Which of these 13 crystals of three elements has a maximum zone-centre phonon frequency without LO shift of 453 cm⁻¹, within 30 cm⁻¹? The maximum zone-centre phonon frequency without LO shift is calculated with r2SCAN+D3(BJ) in the unnamed code, one candidate at a time. For every candidate, the mean atomic mass is known in advance. Here it is:

| candidate | mean atomic mass (u) |
|---|---|
| Zn3TeS2 (I-4m2) | 64.6 |
| PtSnS4 (P3m1) | 73.7 |
| Al4AsP3 (Cm) | 34.5 |
| MoSeS (R3m) | 69.0 |
| BiSBr (Pnma) | 107.0 |
| ZrHf3S8 (P-3m1) | 73.6 |
| TiZnF6 (R-3) | 28.4 |
| AsTeS2 (P1) | 66.7 |
| AuBS2 (I-42d) | 68.0 |
| In4Se3S (P3m1) | 91.0 |
| H3C4S (P2_1/c) | 10.4 |
| ZrSiO4 (I4_1/amd) | 30.6 |
| LiTaO2 (P6_3/mmc) | 55.0 |

As a guide, earlier results show that crystals of three elements with a higher mean atomic mass mostly have a lower maximum zone-centre phonon frequency without LO shift. The first candidate is BiSBr, and its maximum zone-centre phonon frequency without LO shift comes out as 298 cm⁻¹. That is below the target. Next comes In4Se3S, with a lower mean atomic mass of 91.0 u, and it gives 267 cm⁻¹. In4Se3S breaks the rule of thumb, moving away from the target. So the mean atomic mass is only a rough guide, and the search goes on from here. To bring the value up, a crystal with a lower mean atomic mass is needed. PtSnS4, with a mean atomic mass of 73.7 u, gives 366 cm⁻¹. A straight line through the last two results puts the target at a mean atomic mass of about 58.5 u. Of the candidates left, LiTaO2 comes nearest, at 55.0 u, and gives 705 cm⁻¹. From a straight line through the last two points, the target corresponds to a mean atomic mass of roughly 68.9 u. Among the remaining crystals, MoSeS with 69.0 u comes closest. It gives 444 cm⁻¹. This is the crystal that was being looked for, so the search ends here.